The aim is to find, among 9 films that contain sulfur, one with an electron affinity of 3.681 eV, within 0.060 eV. We calculate the electron affinity for one candidate at a time with HSEsol in VASP 6.6.1. For the structures, we relied on a prior relaxation with PBE.

The table below lists the band gap of each candidate, as found in earlier calculations.

```json
[
  {"candidate": "Li4SiGeS6(010)", "crystal structure": "Cm", "film": "17.7 Å", "band gap (eV)": 3.411},
  {"candidate": "MgZnSeS(11-20)", "crystal structure": "P3m1", "film": "4.1 Å", "band gap (eV)": 4.066},
  {"candidate": "CdS(11-20)", "crystal structure": "NiAs type", "film": "3.8 Å", "band gap (eV)": 2.985},
  {"candidate": "Sn2SeS(11-20)", "crystal structure": "R-3m", "film": "8.4 Å", "band gap (eV)": 1.403},
  {"candidate": "NaYbS2(11-20)", "crystal structure": "R-3m", "film": "5.9 Å", "band gap (eV)": 2.741},
  {"candidate": "PdPtS2(100)", "crystal structure": "P2/m", "film": "9.2 Å", "band gap (eV)": 1.115},
  {"candidate": "SnPb2SeS2(11-20)", "crystal structure": "P3m1", "film": "4.3 Å", "band gap (eV)": 2.009},
  {"candidate": "Hg2SeS(11-20)", "crystal structure": "P3m1", "film": "6.5 Å", "band gap (eV)": 1.891},
  {"candidate": "ZnS(10-10)", "crystal structure": "P6_3mc", "film": "16.7 Å", "band gap (eV)": 2.856}
]
```

In earlier results for films that contain sulfur, the ones with a larger band gap have mostly had a smaller electron affinity. We use this to pick the next candidate.

First up is Hg2SeS(11-20). Its electron affinity comes out at 4.458 eV.

Since that is too high, we pick ZnS(10-10), whose band gap is larger at 2.856 eV. Its result is 3.687 eV.

That fits, so the search stops with this crystal.